Reaching a target mean nearest-neighbour distance for B2PN (P3m1) by adjusting the pressure

We want the mean nearest-neighbour distance of B2PN (P3m1) to equal 1.6934 Å, within 0.0005 Å. The setting we vary is the pressure. Each run is an r2SCAN calculation in VASP. Only the following settings can be chosen for a run: 0, 1.5, 3 and 4.5 GPa.

We begin at 0 GPa. The first run gives 1.6969 Å.

The current value is too high. Here the physics helps, since pressure usually brings the atoms closer together. The next setting is therefore 3 GPa. It gives 1.6901 Å.

Let us use a straight line through the last two results. It suggests about 1.5 GPa. The closest setting we can run is 1.5 GPa. The result there is 1.6934 Å.

We have hit the target within the tolerance. The search is over.

The next table repeats each run from the steps above. The rows follow the order of the runs.

```json
[
  {"pressure (GPa)": 0, "mean nearest-neighbour distance (Å)": 1.6969},
  {"pressure (GPa)": 3, "mean nearest-neighbour distance (Å)": 1.6901},
  {"pressure (GPa)": 1.5, "mean nearest-neighbour distance (Å)": 1.6934}
]
```